The longitudinal speed of sound across crystals of space group P4/mmm that contain mercury: locating a target value

For 10 crystals of space group P4/mmm that contain mercury, the longitudinal speed of sound is computed candidate by candidate with MACE-MPA-0 in MACE 0.3.16 until one reaches 2.95 km/s within 0.10 km/s. The mean nearest-neighbour distance of the candidates, known from previous calculations, is listed below.

```
candidate  mean nearest-neighbour distance (Å)
LiHgO                                   2.1761
LuMnHg2                                 2.9748
Li2MgHg                                 2.9608
Mn6ZnHgCN                               2.1122
Mg5HgO6                                 2.1006
MnCuHg2                                 2.8348
Mn6Hg2CN                                2.1682
NiCu2Hg                                 2.6820
Ba2ZnHgO4                               2.1979
Mg2ZnHgO4                               2.2561
```

Earlier results for crystals of space group P4/mmm that contain mercury show that a larger mean nearest-neighbour distance mostly accompanies a lower longitudinal speed of sound. This trend guides the choice of candidates.

The first calculation, for Mn6Hg2CN, yields 4.72 km/s. Since the result is too high, the next candidate has a larger mean nearest-neighbour distance. NiCu2Hg, with 2.6820 Å, gives 4.03 km/s. The next candidate, LuMnHg2, has a larger mean nearest-neighbour distance of 2.9748 Å, chosen because the last result was too high. Its result is 2.83 km/s. A linear estimate in mean nearest-neighbour distance gives about 2.9455 Å. The best match left is Li2MgHg (2.9608 Å), with 3.02 km/s. This crystal meets the criterion. The search ends after four runs.